Finding a crystal with a set Young's modulus among crystals that contain gallium

The question is which of 9 crystals that contain gallium has a Young's modulus of 36 GPa, within 1 GPa. The Young's modulus is calculated with SevenNet-0 in SevenNet 0.13.0, one candidate at a time.

The following table gives the formation energy of the candidates. These values come from earlier calculations.

```
candidate,formation energy (eV/atom)
AlGaIn2Sb4 (Cm),-0.13
GaN (zinc blende),-0.51
GaInSb2 (P3m1),-0.12
AlGa3Sb2P2 (Pmm2),-0.26
Ga7Sb2P5 (R3m),-0.30
GaFe6Bi (P-6m2),0.08
GaWS4 (C2/m),-0.50
Mg3GaN (Pm-3m),-0.39
Al4GaB3Sb8 (Cm),0.17
```

Guide for the search: earlier results for crystals that contain gallium. In these, the Young's modulus is mostly lower where the formation energy is higher. AlGa3Sb2P2 is calculated first. It gives 55 GPa. Since the value is too high, AlGaIn2Sb4 follows. Its formation energy of −0.13 eV/atom is higher. The calculation gives 36 GPa. This crystal matches the target of 36 GPa. The search is complete after two runs.